For AlInP2 (R3m), the aim is a volume per atom of 23.45 Å³ within 0.03 Å³, reached by varying the pressure. The runs use GFN1-xTB in tblite 0.8.0. Calculations are available only at the settings 0, 0.5, 1 and 2 GPa.

The opening run is made at 0 GPa and gives 23.79 Å³. The value obtained so far is too high. Since pressure lowers the volume per atom, the next run uses 1 GPa, which gives 23.45 Å³. The target of 23.45 Å³ is thereby met within the tolerance, and the search ends after two runs.